This search targets a volume per atom of 12.8 Å³, within 0.1 Å³, for Cu2ClF (P4/mmm), varying the pressure. All runs use PBEsol in VASP. Runs can be performed at 0, 2, 4 and 8 GPa, and at no other setting.

The search starts at 0 GPa, with a result of 13.4 Å³. It is known that pressure lowers the volume per atom. As the value was too high, the search moved to 2 GPa, and the result was 13.1 Å³. A linear estimate based on the last two runs points to about 4.0 GPa, and the nearest available setting, 4 GPa, yields 12.8 Å³. This meets the target within the tolerance. In total, three runs were needed.